Screening films that contain cobalt by work function

This search runs through 9 films that contain cobalt one by one. It stops at a work function of 4.27 eV, within 0.02 eV. All calculations use PBEsol in the unnamed code. Each candidate has a mean nearest-neighbour distance from earlier calculations. These are listed below.

| candidate | crystal structure | film | mean nearest-neighbour distance (Å) |
|---|---|---|---|
| Al4CoNiRu2(100) | I4/mmm | 4.2 Å | 2.45 |
| Co2Ru5B14(100) | – | 10 Å, Co at the surface | 1.87 |
| Ti5Al12Co5Ge8(010) | – | 10 Å, Ge at the surface | 2.51 |
| TiAl4Co(010) | Amm2 | 9.8 Å | 2.51 |
| Al13Co6Ni3Pt2Ir6(110) | – | 8 Å, Pt at the surface | 2.44 |
| Al13Co6Ni3Ir6Si2(110) | – | 8 Å, Si at the surface | 2.38 |
| Ti5Al12Co5Si8(010) | – | 10 Å, Si at the surface | 2.46 |
| Al5Co2NiIr2(110) | P2/m | 7.9 Å | 2.42 |
| Al13Co6Ni3Ag2Ir6(110) | – | 8 Å, Ag at the surface | 2.45 |

For films that contain cobalt, mean nearest-neighbour distance and work function tend to move in opposite directions. Earlier results show a larger mean nearest-neighbour distance mostly paired with a smaller work function. This steers the choice.

Candidate one is Al13Co6Ni3Pt2Ir6(110). Result: 4.86 eV.

The result exceeds the target. So the search moves to a larger mean nearest-neighbour distance, picking TiAl4Co(010) (2.51 Å). The result is 4.28 eV.

TiAl4Co(010) gives 4.28 eV. This meets the target, after two runs.